### Matching a chosen ionisation energy among films with (11-20) faces: a worked exercise

There are 12 candidates, all of them films with (11-20) faces. We want one with an ionisation energy of 4.124 eV, accurate to 0.070 eV. The calculations use PBE, run in VASP.

For each candidate, the band gap is known from earlier work. We list them here.

| candidate | crystal structure | film | band gap (eV) |
|---|---|---|---|
| GaBPN(11-20) | R3m | 9.6 Å | 0.92 |
| Zn3Se2S(11-20) | P3m1 | 8.0 Å | 2.01 |
| GaInAsP(11-20) | P3m1 | 8.3 Å | 1.37 |
| ZnSiN2(11-20) | R3m | 6.2 Å | 1.39 |
| Ge2SnTe2Se(11-20) | P3m1 | 8.5 Å | 0.71 |
| YCuTeO(11-20) | P3m1 | 6.0 Å | 1.43 |
| BaCd2BiSb(11-20) | P3m1 | 7.4 Å | 0.24 |
| InAuTeSe(11-20) | R3m | 4.5 Å | 1.85 |
| GaAlP2(11-20) | P3m1 | 3.9 Å | 2.10 |
| Al2TeC(11-20) | R3m | 11.0 Å | 0.62 |
| GaInN2(11-20) | R3m | 5.1 Å | 0.55 |
| Al4SiC2(11-20) | – | 7 Å, Si at the surface | 0.30 |

Earlier results give us a guide for films with (11-20) faces. The band gap and the ionisation energy mostly rise together in them. So a larger band gap points to a higher ionisation energy.

1. The search begins with GaInAsP(11-20), which gives 5.260 eV.
2. This is too high. So we choose a crystal with a smaller band gap: Al4SiC2(11-20), with 0.30 eV. It gives 4.148 eV.

The result agrees with the target 4.124 eV within the tolerance. The search ends with this crystal after two runs.